Worked example: which of the crystals that contain cobalt has the wanted Fermi velocity

Our target is a Fermi velocity of 2.985 ×10⁵ m/s, with a tolerance of 0.060 ×10⁵ m/s. The candidates are 10 crystals that contain cobalt. We compute their Fermi velocities one by one with AM05 in Quantum ESPRESSO 7.5. The table below gives the known mean atomic mass of every candidate.

| candidate | mean atomic mass (u) |
|---|---|
| TiInFeCo (F-43m) | 69 |
| CoPt (CsCl type) | 127 |
| FeCoNi2 (P-3m1) | 58 |
| Fe2CoPd (P4/mmm) | 69 |
| Al2CoAg (Heusler) | 55 |
| TiCo (CsCl type) | 53 |
| CoRuSi2 (P4/mmm) | 54 |
| FeCo (CsCl type) | 57 |
| TiGaFeCo (F-43m) | 58 |
| CoW3 (Fm-3m) | 153 |

Earlier results give us a guide for crystals that contain cobalt. In them, the mean atomic mass and the Fermi velocity mostly move in opposite directions. So a higher mean atomic mass points to a lower Fermi velocity.

The first candidate is CoRuSi2. Its Fermi velocity comes out as 3.912 ×10⁵ m/s. The last result lies above the target. We pick TiInFeCo, since its mean atomic mass of 69 u is higher. Its result is 2.170 ×10⁵ m/s. The last result lies below the target. We pick Al2CoAg, since its mean atomic mass of 55 u is lower. Its result is 5.273 ×10⁵ m/s. We are above the target. We therefore move to a higher mean atomic mass. The candidate FeCoNi2 has 58 u and gives 2.956 ×10⁵ m/s. This lies within the tolerance. The search therefore stops at this crystal.